Among 12 crystals that contain scandium I want to find one with a density of states near the Fermi level of 1.118 states/eV per atom, within 0.030 states/eV per atom. The density of states near the Fermi level is computed with PBE in FLEUR MaX-R8.1 for one candidate after another. For the structures I relied on a prior relaxation with r2SCAN, a separate method from the one behind these numbers. I already know the mean atomic mass of all candidates. Here it is:

| candidate | structure | mean atomic mass (u) |
|---|---|---|
| KScNb2O6 | P4/mmm | 36.59 |
| Lu3Sc5Te | P-62m | 97.48 |
| ScCdGe | P6_3mc | 76.67 |
| ScCd2Ru | Heusler | 92.71 |
| ScCd2 | cubic Laves | 89.93 |
| ScZrInC | P-6m2 | 65.75 |
| ScN | rock salt | 29.48 |
| ScAl2 | cubic Laves | 32.97 |
| Lu3Sc5Se | P-62m | 92.07 |
| ScRuGe2 | Heusler | 72.82 |
| ScInO3 | cubic perovskite | 41.55 |
| ScZn2Ru | Heusler | 69.20 |

For crystals that contain scandium, I know from earlier results that the density of states near the Fermi level mostly rises with the mean atomic mass. Where I need a higher density of states near the Fermi level, I pick a candidate whose mean atomic mass is higher.

To begin, I calculate ScCdGe and obtain a density of states near the Fermi level of 0.425 states/eV per atom. The value falls short, so I look for a higher mean atomic mass and pick Lu3Sc5Te, at 97.48 u. Its result is 1.155 states/eV per atom. From a linear estimate based on the last two results, the target should lie near a mean atomic mass of 96.43 u. The closest remaining candidate is ScCd2Ru (92.71 u). It gives 1.156 states/eV per atom. Contrary to what the rule of thumb suggests, ScCd2Ru is further from the target than before. The mean atomic mass alone does not settle the matter, so I go on. Since the value lies above the target, I choose a crystal with a lower mean atomic mass. This is ScCd2 (89.93 u), which gives 1.127 states/eV per atom. This is close enough to the target of 1.118 states/eV per atom, so I stop here with this crystal after four runs.